## A target density and where to find it among crystals that contain silver

The goal is a density of 7.30 g/cm³, within 0.20 g/cm³, found among 11 crystals that contain silver. The density of each candidate is calculated in turn with LDA in VASP.

The mean atomic mass of every candidate is already known and listed below.

```
candidate	mean atomic mass (u)
LiAgH2 (I4_1/amd)	29
SrZn2Ag2 (I4/mmm)	87
In2AgAu2 (P3m1)	146
GdAg (CsCl type)	133
LiNb2AgO6 (R3)	40
ZrTiAg (P4/nmm)	82
BaSrAgSbO6 (I-4)	55
AgSn2 (fluorite)	115
CdAg3 (I4/mmm)	109
Mn6GaAgN2 (Fm-3m)	54
Zn2InAgSe4 (Pm)	84
```

In earlier results for crystals that contain silver, the density was mostly higher where the mean atomic mass was higher. This helps decide which candidate to try. First up is AgSn2, with a density of 7.92 g/cm³. The last result sits above the target. Next comes CdAg3, with its lower mean atomic mass of 109 u, and it gives 10.83 g/cm³. Against the rule of thumb, CdAg3 ends up further from the target. The mean atomic mass is not the only thing that matters here. Since the result is too high, we turn to BaSrAgSbO6, which has a lower mean atomic mass (55 u). It gives 6.80 g/cm³. The last result sits below the target. Next comes Zn2InAgSe4, with its higher mean atomic mass of 84 u, and it gives 5.78 g/cm³. This time the mean atomic mass misled, and the result for Zn2InAgSe4 moved away from the target. The search goes on. Since the result is too low, we turn to SrZn2Ag2, which has a higher mean atomic mass (87 u). It gives 7.18 g/cm³. That matches 7.30 g/cm³ within the tolerance, so this is our crystal.